### Which value of the strain along [001] under uniaxial stress gives ZnO (zinc blende) the required uniaxial stress

In this exercise we ask at which strain along [001] under uniaxial stress the uniaxial stress of ZnO (zinc blende) reaches 1.28 GPa, within 0.20 GPa. We answer it with Tersoff calculations in LAMMPS 22 Jul 2025. Keep in mind that results can be obtained for -2, -1, +1 and +2 % only, so those are the settings we can check.

We start at -2 %. The result is -1.41 GPa. So far the result is too low. Here it helps that more stretching needs more tensile stress. Following that, we move to -1 %, which gives -0.86 GPa. Drawing a straight line through the last two points, we expect the target near +2.9 %. We run the closest setting, +2 %, and get 2.64 GPa. The last two runs define a straight line that meets the target at around +0.8 %. At +1 %, the closest setting, we get 1.20 GPa. We are within the tolerance now, and the search stops.